At which pressure does the density of YC2 (I4/mmm) come to 4.607 g/cm³, within 0.020 g/cm³? We answer this with PBE calculations in VASP 6.6.1. Calculations are available only at 0, 3, 6 and 12 GPa.

Starting at 0 GPa, we obtain 4.484 g/cm³. It is known that pressure raises the density. As the result was too low, the search moved to 6 GPa and obtained 4.714 g/cm³. The linear estimate from the last two runs places the target near 3.2 GPa. We run at 3 GPa, the closest available setting, and obtain 4.604 g/cm³. This result lies within the tolerance, which ends the search after three runs.